# Determination of the biaxial strain in the (001) plane that gave SiGe2Sn (I-42d) the wanted density

The task was to find the biaxial strain in the (001) plane at which the density of SiGe2Sn (I-42d) reached 4.82 g/cm³, within 0.01 g/cm³. This was determined with PET-OMAD-S calculations in UPET 0.3.1. Runs were possible only at -3, -1.5, 0, +1.5 and +3 %.

The search started at 0 %, which gave 4.94 g/cm³. Because stretching a crystal usually lowers its density, and because the value so far was too high, the search continued with +1.5 %. This run gave 4.88 g/cm³.

A straight-line estimate through the last two results gave roughly +3.0 %. Rounded to the nearest available setting, +3 %, this yielded 4.82 g/cm³. The tolerance was met, and the search ended here.